# Which strain along [110] under uniaxial stress gives LiZnAs (half-Heusler) the wanted transverse strain

At what strain along [110] under uniaxial stress does the transverse strain of LiZnAs (half-Heusler) reach −0.309 %, within 0.040 %? Calculations with SCAN+rVV10 in VASP answer this. The choice of setting is limited to -2, -1, +1 and +2 %.

The search starts at +1 %. The result there is −0.217 %. The last result was too high. The choice of the next setting follows from the fact that a crystal that is stretched in one direction usually shrinks across it. That setting is +2 %. It yields −0.316 %. This is within the tolerance of the target. The search ends.